The question is which of 10 crystals of three elements has a longitudinal speed of sound of 6.0 km/s, within 0.1 km/s. The longitudinal speed of sound is calculated with PET-OMat-S in UPET, one candidate at a time. The following table gives, for each candidate, the mean nearest-neighbour distance obtained in earlier calculations.

```
candidate           mean nearest-neighbour distance (Å)
Fe2CoPd (R-3m)                                    2.529
TaMoN2 (P-6m2)                                    2.196
InCuSn (P3m1)                                     2.725
BeMoO4 (F-43m)                                    1.650
TiCo6W (P4/mmm)                                   2.523
HfNb4C3 (P6_3/mmc)                                2.330
Co2GeP (P-6m2)                                    2.325
Hf3TiMo8 (P-4m2)                                  2.801
Zr5SiN8 (F-43m)                                   2.026
K2SiF6 (Fm-3m)                                    1.991
```

Earlier results for crystals of three elements show that those with a larger mean nearest-neighbour distance mostly have a lower longitudinal speed of sound. The choice of candidate follows this rule.

For BeMoO4, the first candidate, the longitudinal speed of sound comes out as 7.1 km/s. Too high. Moving to a larger mean nearest-neighbour distance, the next candidate is Zr5SiN8 (2.026 Å), which gives 7.8 km/s. The rule of thumb fails for Zr5SiN8, whose result moved away from the target, so more than the mean nearest-neighbour distance is at work. The search goes on. Since the result is too high, TiCo6W is taken next, with its larger mean nearest-neighbour distance of 2.523 Å. It gives 6.0 km/s. This is the crystal in question, and no further candidates need be examined.